# Finding the pressure that sets the lattice parameter a of NiRuSi4 (R-3m)

Which pressure brings the lattice parameter a of NiRuSi4 (R-3m) to 3.8420 Å? We accept results within 0.0030 Å. Each run is done with VASP at the PBEsol level. Runs can be done at 0, 2, 4 and 8 GPa and nowhere else. Any answer has to come from one of these settings.

At 0 GPa, the first calculation gives 3.8620 Å.

The last result is too high. The relevant physics is that pressure usually shortens the lattice parameters. 4 GPa lies on the side this suggests. Its result is 3.8273 Å.

A straight line through the last two runs reaches the target at about 2.3 GPa. The nearest available setting is 2 GPa, which gives 3.8441 Å.

This matches 3.8420 Å within the tolerance. No further runs are needed.